To find a crystal with a density of states near the Fermi level of 0.376 states/eV per atom (within 0.020 states/eV per atom) among 10 crystals of space group I-42m that contain tellurium, I ran PBEsol calculations in the unnamed plane-wave code, one candidate after another. From earlier calculations, the volume per atom of each candidate is as follows:

```
candidate   volume per atom (Å³)
Mn2GaAgTe4                29.820
CdAu2SnTe4                32.481
Ga2InCuTe4                30.639
AlCu2AgTe4                26.892
Cu3SbTe4                  27.156
CdAu2GeTe4                30.927
AlNi2AgTe4                25.745
ZnAu2SnTe4                30.906
Cu2HgPbTe4                30.269
Ga2TlCuTe4                31.891
```

I chose candidates with one trend in mind: in earlier results for crystals of space group I-42m that contain tellurium, those with a larger volume per atom tend to have a lower density of states near the Fermi level.

I started with AlCu2AgTe4, which came out at 0.612 states/eV per atom. Since the result is above the target, I picked Mn2GaAgTe4, whose volume per atom is larger, at 29.820 Å³. It came out at 0.197 states/eV per atom. Since the result is below the target, I picked Cu3SbTe4, whose volume per atom is smaller, at 27.156 Å³. It came out at 0.378 states/eV per atom. So this is the crystal in question, and the search ended after three runs.